Screening films that contain phosphorus for a crystal with a given ionisation energy

The question here is which of 8 films that contain phosphorus has an ionisation energy of 6.4 eV, within 0.1 eV. The ionisation energy is calculated with HSEsol in VASP 6.6.1, one candidate at a time. The crystal structures had been relaxed beforehand with PBEsol.

For each candidate the band gap is already known from earlier calculations. These values are collected below.

| candidate | crystal structure | film | band gap (eV) |
|---|---|---|---|
| Al2SbP(11-20) | P3m1 | 4.1 Å | 2.349 |
| As3P(10-11) | R-3m | 5.4 Å | 0.503 |
| Ge15P2N18(0001) | – | 8 Å, P at the surface | 2.098 |
| RuP2(010) | Pnnm | 11.7 Å | 1.061 |
| AlPS4(100) | I-4 | 8.3 Å | 3.030 |
| In4AsPN2(100) | – | 8 Å, As at the surface | 1.595 |
| Al5As2P3(100) | Imm2 | 3.9 Å | 2.820 |
| PaSbP(100) | – | 9 Å, P at the surface | 0.353 |

In earlier results for films that contain phosphorus, the band gap and the ionisation energy mostly rise together, those with a larger band gap having a higher ionisation energy. We follow this trend in choosing.

A first calculation for Al2SbP(11-20) yields an ionisation energy of 6.0 eV. Being below the target, this points to a larger band gap, so we try Al5As2P3(100) at 2.820 eV. It yields 6.4 eV. This is the crystal that was sought, so the search ends here.